The question to be answered is at which pressure the volume per atom of ZrTaNb4N6 (P3m1) reaches 10.23 Å³, within 0.03 Å³. It is answered by calculations with PET-OMAD-S in UPET. The settings at which a calculation may be performed are restricted to 0, 5, 10, 15 and 20 GPa.

A first run is made at 0 GPa, and a value of 10.70 Å³ is obtained. It is known that pressure lowers the volume per atom. With the current value too high, the setting is therefore moved to 10 GPa, and 10.37 Å³ is obtained. A straight-line estimate from the last two runs gives approximately 14.2 GPa. The nearest possible setting, 15 GPa, is taken, and a value of 10.22 Å³ results. The result agrees with the target within the tolerance, so the search is stopped after three runs.